Out of 8 crystals that contain aluminium, the goal is one with a minimum direct gap of 0.59 eV, within 0.06 eV. Candidates are calculated one after another with rVV10 in Quantum ESPRESSO. Before these calculations, the structures had been relaxed with a different method, r2SCAN.

For each candidate the mean atomic mass is already available:

| candidate | structure | mean atomic mass (u) |
|---|---|---|
| AlGaB2N4 | Cm | 21.79 |
| Al5Ga3As8 | Cm | 58.97 |
| Al4SbAsP2 | I-42m | 45.82 |
| Al2GaN3 | P4/nmm | 27.62 |
| ZnAlNO | Pmc2_1 | 30.59 |
| Sc3AlN4 | R-3m | 27.23 |
| AlIn5P6 | Cm | 65.58 |
| AlGaIn2N4 | Pm | 47.80 |

Earlier results for crystals that contain aluminium show that those with a higher mean atomic mass mostly have a smaller minimum direct gap. That is a useful guide when choosing the next candidate.

The calculation for Al4SbAsP2, the first candidate, gives 1.11 eV. That is too high, so the next candidate should have a higher mean atomic mass: AlGaIn2N4, with 47.80 u. It gives 0.58 eV. So this crystal is the one, found after two runs.